Runs with SevenNet-0 in SevenNet 0.13.0 determine at which strain along [100] under uniaxial stress the transverse strain of CuAg5Sn2 (Pm) equals -0.6 %, within 0.1 %. The search is limited to the settings -3, -1.5, +1.5 and +3 %.

The search begins at +3 %, with a result of -1.2 %. The current result is too low, and a crystal that is stretched in one direction usually shrinks across it. The next run therefore uses +1.5 % and yields -0.6 %. The target of -0.6 % is met within the tolerance, so no further run is needed.